At what pressure does the Fermi velocity of HgO (rock salt) come to 3.16 ×10⁵ m/s (within 0.01 ×10⁵ m/s)? To find out, we ran r2SCAN calculations in VASP 6.6.1. The available settings are 0, 4, 8, 12 and 16 GPa, and no others can be run.

Starting at 0 GPa, we get 3.02 ×10⁵ m/s. With the first run at one end of the range and its value too low, the remaining choices all lie on one side. Running 8 GPa gives 3.16 ×10⁵ m/s. This is close enough to the target of 3.16 ×10⁵ m/s, which ends the search after two runs.